We look for the pressure at which YTlAu2 (Heusler) has a volume per atom of 22.198 Å³, within 0.030 Å³. All runs use PET-OMat-S in UPET 0.3.1. Runs are possible only at 0, 0.5, 1 and 1.5 GPa.

The first result, at 0 GPa, is 22.391 Å³.

It is known that pressure lowers the volume per atom. With the value too high, the next setting is 0.5 GPa, and it gives 22.211 Å³. This is within tolerance of the target, so the search ends.